# NbAsP (Cm): adjusting pressure to obtain a required lattice parameter c

This brief records a search for the pressure that brings the lattice parameter c of NbAsP (Cm) to 13.2416 Å, to within 0.0100 Å, using PET-MAD-S 1.6 as implemented in UPET. The runs were restricted to 0, 4, 8 and 12 GPa, and no other settings can be evaluated.

The search begins at 0 GPa, which gives 13.5361 Å. At this stage the result is too high. It is known that pressure usually shortens the lattice parameters. The search therefore moves to 8 GPa, where the value is 13.3226 Å. From the last two runs, a linear estimate puts the target at approximately 11.0 GPa. The nearest setting that can be used is 12 GPa, which gives 13.2407 Å. This meets the target within the tolerance. The search concludes after three runs.